Which of 14 crystals that contain europium has a volume per atom of 26.97 Å³, within 0.80 Å³? The volume per atom is calculated with PBE in the unnamed code, one candidate at a time. Each candidate is listed with its mean atomic mass, which is known beforehand.

```
candidate,structure,mean atomic mass (u)
EuSe2,fluorite,103.3
EuTe2,fluorite,135.7
EuMoN2,P6/mmm,69.0
Eu2BeAs2,P4/mmm,92.6
EuFe4As12,Im-3,75.0
EuOs,CsCl type,171.1
EuS2,fluorite,72.0
EuMn,CsCl type,103.4
EuBi,CsCl type,180.5
CsEu,WC type,142.4
EuCd2Sb2,P-3m1,124.1
Eu3Te,Cu3Au type,145.9
EuAlIr,P4/mmm,123.7
EuBe4,Pm-3m,37.6
```

The choice is guided by earlier results for crystals that contain europium, in which the volume per atom is mostly larger where the mean atomic mass is higher.

Starting with EuTe2, the result is 36.13 Å³.

Too high a value calls for a lower mean atomic mass, and EuMn, with 103.4 u, is calculated next, yielding 26.57 Å³.

The target, 26.97 Å³, is met by this crystal, which is therefore the one sought.